This section finds the biaxial strain in its plane at which the mean nearest-neighbour distance of Mo2SeS3 (single layer) comes to 2.4390 Å, within 0.0007 Å, using calculations with PBE in Quantum ESPRESSO 7.5. Calculations are available only at 0, +0.5, +1 and +2 %.

The search begins at 0 %, which gives 2.4317 Å. So far the value is too low. It is known that stretching a crystal usually moves its atoms apart, and this points to +1 % as the next setting. The calculation there gives 2.4386 Å. This meets the target of 2.4390 Å within the tolerance, which ends the search.